We have 13 crystals of space group R-3m and want one with a density of 7.30 g/cm³, give or take 0.20 g/cm³. Each candidate gets its own PBEsol calculation in VASP 6.6.1. Below, each candidate appears with its known mean atomic mass.

```
candidate,mean atomic mass (u)
Sn2Se3S,84.40
GdZnPO,67.40
Ti4WC5,43.54
Nb4Se3,86.93
LiBi,107.96
MgCuO2,29.96
SrCa4S5,40.82
Zr2HfMoF12,42.80
TiZn,56.62
Ni4Rh,67.54
Li2Cr3TeO8,30.39
Pb5Te3Se2,157.67
LaOF,57.97
```

Earlier data on crystals of space group R-3m suggest that the mean atomic mass and the density rise together: a higher mean atomic mass mostly comes with a higher density. The choice of candidates follows this.

Ni4Rh goes first, with a density of 9.99 g/cm³. Since the value lies above the target, we choose MgCuO2 for its lower mean atomic mass, 29.96 u. Its result is 5.33 g/cm³. A linear estimate places the target at a mean atomic mass of about 45.85 u. The candidate nearest to that is Ti4WC5, at 43.54 u, and it gives 7.26 g/cm³. This crystal fits the target, and the search finishes after three runs.